# On the pressure required for a given change in volume per atom in HfB2 (P6/mmm)

At which pressure does the change in volume per atom of HfB2 (P6/mmm) reach -0.987 %, within 0.100 %? This was determined by r2SCAN calculations in the unnamed plane-wave code. The available settings are limited to 2.5, 5, 7.5 and 10 GPa.

A first calculation at 10 GPa gives a value of -3.583 %. The value from the first run, taken at an end of the range, was too low. Since the search cannot go further in that direction, it proceeds to 5 GPa, where the value is -1.868 %. From a linear estimate based on the last two runs, about 2.4 GPa is expected to give the target. The calculation is therefore run at 2.5 GPa and returns -0.954 %. As this lies within the tolerance around the target value, -0.987 %, the search stops here after three runs.

For reference, the runs are summarised below in the order of their execution.

```
pressure (GPa)  change in volume (%)
10                            -3.583
5                             -1.868
2.5                           -0.954
```